At which thickness of a film with (010) faces does the ionisation energy of GaAlAs2 (Cm) reach 5.333 eV, within 0.020 eV? This is answered by calculations with LDA in CP2K 2026.2. Structural relaxation preceded the calculations and was done with PBEsol. Runs can be carried out at 4, 6, 8 and 10 Å, and at no other setting.

A first calculation at 6 Å gives 5.433 eV. The target is lower than this. A second run, at 10 Å, is needed to see in which direction to proceed, and it gives 5.342 eV. The target is reached within the tolerance after two runs, and the search ends here.